Calculations with PBE, performed in VASP 6.6.1, are used to determine the strain along [1-100] under uniaxial stress at which Sr2H3I (P-3m1) attains a transverse strain of −0.27 %, to within 0.05 %. The set of settings at which calculations were possible is limited to -2, -1, +1 and +2 %.

The search begins at −1 %, where the value obtained is 0.28 %.

At this stage the result is too high. It is known that a crystal that is stretched in one direction usually shrinks across it, and the search therefore moves to +1 %. This setting gives −0.27 %. This lies within the tolerance around the target of −0.27 %, and the search ends after two runs.